Target volume per atom search across crystals that contain rhodium

We go through 10 crystals that contain rhodium one at a time, computing the volume per atom with LDA in SIESTA 5.4.2, until one lands within 0.06 Å³ of 12.73 Å³.

Known beforehand for all candidates, the mean atomic mass is:

| candidate | structure | mean atomic mass (u) |
|---|---|---|
| AlAgPtRh | Pmmm | 108 |
| Al4Ni2AgRh | P4/mmm | 55 |
| Al6CoCu4Rh | P2/m | 48 |
| Al2NiRh | P4/mmm | 54 |
| Al4AgRhRu2 | R-3m | 65 |
| Rh2P | antifluorite | 79 |
| AlRh | CsCl type | 65 |
| Al3NiCuRh | Cmcm | 51 |
| TiRh7 | Fm-3m | 96 |
| Al2CoRh | P4/mmm | 54 |

Earlier results for crystals that contain rhodium show that those with a higher mean atomic mass mostly have a larger volume per atom. This guides the choice of candidates.

Al2CoRh goes first, with a volume per atom of 11.99 Å³.

Below target, so a higher mean atomic mass is next: Rh2P (79 u) gives 13.65 Å³.

Too high. We pick Al4Ni2AgRh with a lower mean atomic mass of 55 u and obtain 12.76 Å³.

This crystal is the one the search looks for, so it stops here.